### Search for the strain along [100] under uniaxial stress that gives SiO2 (rutile) a target c-axis lattice thermal conductivity at 300 K

Target: a c-axis lattice thermal conductivity at 300 K of 132.7 W/(m K) for SiO2 (rutile), within 0.1 W/(m K), reached by adjusting the strain along [100] under uniaxial stress. Each run is a PET-OMAD-S+D3(BJ) calculation in UPET. Only the settings -3, -2, -1 and 0 % can be used for runs.

At 0 %, the first result is 129.9 W/(m K).

The result from the first run, made at one end of the settings, is too low. The search is thus confined to one side, and -2 % follows. The value obtained is 132.3 W/(m K).

Progress was made in the right direction, but more is needed. A run at -3 % gives 132.7 W/(m K).

This result lies within the tolerance, so no further runs are needed. Total: three runs.